### Identifying a crystal with a given maximum gap near the Fermi level among point defects in crystals that contain indium

Using r2SCAN in the unnamed code, we calculated the maximum gap near the Fermi level for one candidate at a time in order to find which of 9 point defects in crystals that contain indium reaches 0.612 eV within 0.080 eV. For reference, the previously calculated distance to the site's neighbours of each candidate is given in the table.

```
candidate  crystal structure                      defect  mean distance to neighbours (Å)
Ga7InP8                I-4m2  Se-doped, cell of 32 atoms                           2.5589
InP              zinc blende  Be-doped, cell of 32 atoms                           2.2413
KInP2S7                   C2  Si-doped, cell of 33 atoms                           2.1290
La2ScInO6             P2_1/c  Zr-doped, cell of 40 atoms                           2.1148
AlGaInSb3                 Cm  Si-doped, cell of 36 atoms                           2.5152
InSb             zinc blende  Mo-doped, cell of 32 atoms                           2.6571
LiInSe2             I4_1/amd  Te-doped, cell of 32 atoms                           2.9285
GaIn2AsP2                 Cm  Hg-doped, cell of 36 atoms                           2.5646
InAgS2                 I-42d  Pb-doped, cell of 32 atoms                           2.6867
```

Earlier data for point defects in crystals that contain indium suggest that the distance to the site's neighbours and the maximum gap near the Fermi level vary in opposite directions: where the distance to the site's neighbours is larger, the maximum gap near the Fermi level is mostly smaller. The choice of candidates followed this pattern.

For the first candidate, Hg-doped GaIn2AsP2, the calculation gave 0.730 eV.

Since the value was too high, Pb-doped InAgS2 was calculated next, its distance to the site's neighbours of 2.6867 Å being larger. The result was 0.629 eV.

As the value lies within the tolerance, this is the crystal sought, found after two runs.